## Matching a wanted effective electron mass within crystals of space group Pnnm

There are 11 candidates, all crystals of space group Pnnm. The goal is an effective electron mass of 0.557 mₑ, with a tolerance of 0.030 mₑ. Calculations use PBE in VASP 6.6.1, one crystal at a time.

Known values of the band gap, from earlier calculations, are as follows:

\begin{tabular}{lr}
\hline
candidate & band gap (eV) \\
\hline
Al2SiO5 & 4.838 \\
WP2O8 & 1.738 \\
La4Se3N2 & 1.133 \\
La4S3N2 & 1.182 \\
La4Te3N2 & 0.711 \\
Mg3Al2S6 & 3.426 \\
Mg3B2S6 & 1.791 \\
CaLi4B2O6 & 4.813 \\
Al2O3 & 3.396 \\
FeP2 & 0.406 \\
FeS2 & 0.836 \\
\hline
\end{tabular}

Earlier results cover crystals of space group Pnnm. In these, the effective electron mass is mostly smaller where the band gap is larger. The search uses this as a guide.

1. Candidate one is FeP2. Result: 1.243 mₑ.
2. That is too high. The next candidate has a larger band gap: Al2O3, at 3.396 eV. It gives 0.445 mₑ.
3. That is too low. The next candidate has a smaller band gap: Mg3B2S6, at 1.791 eV. It gives 0.711 mₑ.

The search is complete, with three runs made in total. It did not find the wanted crystal. Its band gap should be between 1.791 eV and 3.396 eV, judging by the results and the search rule. The untried candidates all lie outside that range. Al2O3's result of 0.445 mₑ was the closest.